**Finding the biaxial strain in the (001) plane at which BaSrTe2O6 (Pm) reaches a target band gap**

I ask at which biaxial strain in the (001) plane the band gap of BaSrTe2O6 (Pm) reaches 2.060 eV, within 0.020 eV, and answer this with LDA calculations in GPAW. I could only run calculations at 0, +1, +2 and +3 %, so the answer is restricted to these settings.

I start at 0 % and obtain 1.914 eV. My first result, obtained at one limit of the settings, was below the target. With only one direction left to explore, I ran +1 % next and obtained 2.071 eV. The result agrees with 2.060 eV within the tolerance, which concluded the search. In total I made two runs. Between the runs, interpolation gives about +0.93 % as the setting for exactly 2.060 eV.